At which biaxial strain in the (0001) plane does the band gap of SiC (P6_3mc) reach 2.438 eV, within 0.010 eV? I ran r2SCAN calculations in Quantum ESPRESSO 7.5 to find out. The geometries used here were relaxed with PBE first. Calculations were possible at -3, -2, -1 and 0 %, and at no other settings.

Starting point -1 %, result 2.518 eV. That's too high, and one run doesn't show which way to go, so the next is at 0 %. It gives 2.587 eV. A linear estimate gives about -2.2 %. The closest available setting is -2 %, with 2.433 eV. Good enough. The search ends here, after three runs in total.